Among 11 crystals that contain titanium, one with a density of 5.5 g/cm³, within 0.1 g/cm³, is sought. The density is calculated for one candidate at a time at the PBE level with VASP 6.6.1. The table below lists the previously known mean atomic mass of each candidate.

| candidate | mean atomic mass (u) |
|---|---|
| TiTaCo6 (P4/mmm) | 73 |
| Ti3Ge2SnC2 (P3m1) | 54 |
| CaTi2PbO6 (Amm2) | 44 |
| TiNbO4 (Pca2_1) | 34 |
| TiNb2MoN4 (P-3m1) | 48 |
| TiTl2CdTe4 (I-42m) | 135 |
| TiTaAl9Mo (Fmm2) | 47 |
| ZrTiO4 (I4_1/amd) | 34 |
| Ti3WCN3 (P3m1) | 48 |
| Ti5Si3 (I4/mcm) | 40 |
| ZrTi3 (Imm2) | 59 |

Candidates are selected on the basis that, for crystals that contain titanium, earlier results mostly link a higher mean atomic mass with a higher density.

The search begins with TiNb2MoN4, for which a density of 7.7 g/cm³ is calculated. A lower mean atomic mass is sought next because the value is too high, and TiNbO4, with a mean atomic mass of 34 u, gives 4.8 g/cm³. A higher mean atomic mass is sought next because the value is too low, and CaTi2PbO6, with a mean atomic mass of 44 u, gives 5.5 g/cm³. The target of 5.5 g/cm³ is thus met by this crystal, and no further candidates were examined.